Search over biaxial strain in the (0001) plane for MoS2 (P6_3/mmc). Target maximum zone-centre phonon frequency without LO shift: 485.0 cm⁻¹ ± 0.8 cm⁻¹. Method PBE+D3(BJ), program VASP 6.6.1. The available settings are -4.5, -3, -1.5 and 0 %, and no others can be run.

Starting at 0 %: 469.5 cm⁻¹. Run one sat at the edge of the available settings and came out too low. With one side left to search, -1.5 % is next. Result: 475.4 cm⁻¹. Straight-line estimate: -3.9 %. Next run at -4.5 %, the nearest available, returns 484.6 cm⁻¹. Close enough to the target of 485.0 cm⁻¹. Search finished.